## How to pick, from crystals that contain sulfur, a crystal with a given elastic constant C12

This search asks which of 9 crystals that contain sulfur reaches an elastic constant C12 of 62.4 GPa, with a tolerance of 1.0 GPa. The calculations use PET-MAD-S 1.6 in UPET 0.3.1 and treat the candidates one by one.

Before we start, it helps to look at what earlier calculations tell us. The following table gives the volume per atom for each candidate.

```json
[
  {"candidate": "GaCuS2 (I-42d)", "volume per atom (Å³)": 18.6},
  {"candidate": "WS3 (ReO3 type)", "volume per atom (Å³)": 25.3},
  {"candidate": "Hg6SeS5 (P3m1)", "volume per atom (Å³)": 26.7},
  {"candidate": "GaAg2BS4 (I-4)", "volume per atom (Å³)": 18.8},
  {"candidate": "TiZnCu2S4 (I-42m)", "volume per atom (Å³)": 18.8},
  {"candidate": "Mg5TeSe2S2 (I4mm)", "volume per atom (Å³)": 20.8},
  {"candidate": "Sr6GeSN2 (P4/mmm)", "volume per atom (Å³)": 26.4},
  {"candidate": "NaMoS3 (cubic perovskite)", "volume per atom (Å³)": 21.3},
  {"candidate": "ScBS3 (R-3c)", "volume per atom (Å³)": 19.3}
]
```

We can let earlier results guide the search. Among crystals that contain sulfur, those with a larger volume per atom have mostly shown a lower elastic constant C12. Our first choice is NaMoS3. Its elastic constant C12 turns out to be 49.2 GPa. The result is too low. Following our rule, we turn to GaAg2BS4, which has a smaller volume per atom of 18.8 Å³, and obtain 62.9 GPa. With this result we have found the crystal we were after, and no further calculations are needed. In total, the search for 62.4 GPa took two runs.